### Target minimum direct gap for BaCl2 (Pnma): scan of thickness of a film with (001) faces

Which thickness of a film with (001) faces gives BaCl2 (Pnma) a minimum direct gap of 5.119 eV within 0.040 eV? Runs with PBEsol in GPAW 26.7.0 answer this. Runs are possible only at 4.7, 9.4, 14 and 18.7 Å.

Run 1 at 18.7 Å: 5.002 eV.

14 Å is tried next, as the first run, made at the outermost setting, came out too low and left settings on one side only. Result: 5.113 eV. That matches 5.119 eV within tolerance, and the search stops here, after two runs.